## Looking through films that contain zinc for a set value of work function

The question: which of 9 films that contain zinc has a work function of 3.16 eV, within 0.05 eV? We calculate the work function with PBE in VASP, one candidate at a time.

Here is the mean nearest-neighbour distance for each candidate, taken from earlier calculations.

| candidate | crystal structure | film | mean nearest-neighbour distance (Å) |
|---|---|---|---|
| ZnPt(110) | P4/mmm | 12.2 Å | 2.67 |
| ZnNiSn2(10-10) | P-3m1 | 11.0 Å | 2.57 |
| MgZnO2(11-20) | R-3m | 4.6 Å | 2.07 |
| LaZn(110) | CsCl type | 8.0 Å | 3.17 |
| ZnCu(110) | CsCl type | 10.5 Å | 2.56 |
| ZnSiN2(11-20) | R-3m | 4.3 Å | 1.94 |
| Zr2Zn(101) | I4/mmm | 12.6 Å | 2.92 |
| ZrHfZn2(110) | P4mm | 8.7 Å | 2.78 |
| MnZn3(0001) | P6_3/mmc | 6.5 Å | 2.72 |

The choice is guided by earlier results for films that contain zinc, in which those with a larger mean nearest-neighbour distance mostly have a smaller work function. Our first calculation, for ZnSiN2(11-20), gives 4.50 eV. Since the result is above the target, we pick ZrHfZn2(110), with a larger mean nearest-neighbour distance of 2.78 Å. Result: 3.81 eV. That is too high, so next we take a crystal with a larger mean nearest-neighbour distance: LaZn(110), whose mean nearest-neighbour distance is 3.17 Å. It gives 3.14 eV. That matches 3.16 eV within the tolerance, so this crystal is our answer.